The strain along [100] under uniaxial stress required for NiI2 (C2/m) to have a mean nearest-neighbour distance of 2.7507 Å, within a tolerance of 0.0020 Å, is found through a series of rVV10 calculations in the unnamed code. Calculations are available only at the settings -2.4, -1.6, -0.8 and 0 %.

The search begins at -2.4 %, where the result is 2.7311 Å. It is known that stretching a crystal usually moves its atoms apart. As the result so far is too low, the search moves to -1.6 %, where the value is 2.7407 Å. A linear estimate from the last two results places the target near -0.77 %. The closest setting available, -0.8 %, yields 2.7510 Å. The target of 2.7507 Å is thereby met within the tolerance, and the search ends after three runs.